This search covers 13 crystals of three elements. The target is an electronic permittivity of 5.2, within 0.3, and each candidate gets its own r2SCAN run in the unnamed plane-wave code. We already have the band gap of every candidate from earlier calculations. The table shows them.

```
candidate          band gap (eV)
ZrHfS4 (Pc)                1.349
Sr2SiO4 (I4/mmm)           4.735
Mg3ZnSe4 (P-43m)           2.805
Ga2CdSe4 (I-4)             1.955
LiBiS2 (R-3m)              1.765
Li4Br3Cl (Pm-3m)           6.154
LuNbO4 (C2/m)              3.763
Ba3P2O8 (R-3m)             5.936
ScBN2 (Pmc2_1)             1.795
AlCuO2 (P6_3/mmc)          2.264
Al5InAs6 (Pmm2)            1.606
NaH2N (Fddd)               2.403
Cs2ZrF6 (Fm-3m)            7.891
```

Among crystals of three elements, band gap and electronic permittivity mostly move in opposite directions: a larger band gap tends to mean a lower electronic permittivity. This guides our choice. The search begins with Mg3ZnSe4. The result is 4.7. That falls short. A smaller band gap should help, so we take NaH2N with 2.403 eV. It yields 2.4. NaH2N goes the wrong way, against the rule of thumb. The band gap alone does not decide the result. Since the result is too low, the next candidate has a smaller band gap: ZrHfS4, at 1.349 eV, giving 10.4. The linear estimate is a band gap of about 2.034 eV. The closest remaining candidate is Ga2CdSe4, at 1.955 eV, which gives 6.5. A straight line through the last two results puts the target at a band gap of about 2.157 eV. Of the remaining crystals, AlCuO2 comes nearest (2.264 eV). It gives 5.3. This crystal is the one we were looking for.